Picking a crystal by its mean nearest-neighbour distance from crystals of four elements

Among 11 crystals of four elements, we want one whose mean nearest-neighbour distance comes to 2.6881 Å, within 0.0300 Å. The calculations use r2SCAN in VASP 6.6.1, one candidate at a time.

The mean atomic mass is already known for every candidate. Here it is:

\begin{tabular}{lrr}
\hline
candidate & structure & mean atomic mass (u) \\
\hline
Y4Ti3SnO14 & R-3m & 38.3 \\
NbVCO & R3m & 43.0 \\
Ta4Fe4BiSb3 & P-43m & 126.8 \\
BaSrZr2O6 & Pmma & 50.3 \\
Mg2CuGeO4 & Cm & 31.1 \\
Y3Sc2InN6 & P2/m & 46.3 \\
Cs2AuPCl6 & P4/mmm & 70.6 \\
Ge4TeSeS2 & I-4m2 & 70.2 \\
ZrTi2MoC4 & P2/m & 41.4 \\
Y6AlGaC2 & R-3m & 65.4 \\
KYZr2O6 & Amm2 & 40.6 \\
\hline
\end{tabular}

We can use a trend seen in earlier results for crystals of four elements. Those with a higher mean atomic mass mostly have a larger mean nearest-neighbour distance, which tells us where to look.

We begin with Mg2CuGeO4, and the result is 1.9964 Å. To bring the value up, we go to a crystal with a higher mean atomic mass: Cs2AuPCl6, at 70.6 u. This gives 2.6811 Å. We have found our crystal, so the search is finished.